# Finding the pressure that gives Ru3Mo3P2 (Pm) the wanted lattice parameter c

I want to find the pressure at which Ru3Mo3P2 (Pm) has a lattice parameter c of 7.516 Å, to within 0.001 Å. The runs use LDA in SIESTA. The calculations can be set up at 0, 2, 4 and 6 GPa, and at no other settings.

First run: at 0 GPa, the value is 7.504 Å. The value from the first run, taken at an end of the range, was too low. The settings left to try all lie on the same side of it. Of these, 2 GPa is next, with a result of 7.509 Å.

From the last two runs, a linear estimate gives 4.8 GPa. The closest setting available is 4 GPa, and it gives 7.513 Å. A straight line through the last two runs reaches the target at about 5.5 GPa. The nearest available setting is 6 GPa, which gives 7.518 Å. The available settings do not allow a result within the tolerance of the target. The two neighbours 4 GPa and 6 GPa bracket the target of 7.516 Å, but both miss it. The better of them is 6 GPa, with 7.518 Å. Drawing a straight line between their results, the target is reached at about 5.2 GPa.

Below is the full list of these runs, in the order in which they were run.

```
pressure (GPa)  c (Å)
0               7.504
2               7.509
4               7.513
6               7.518
```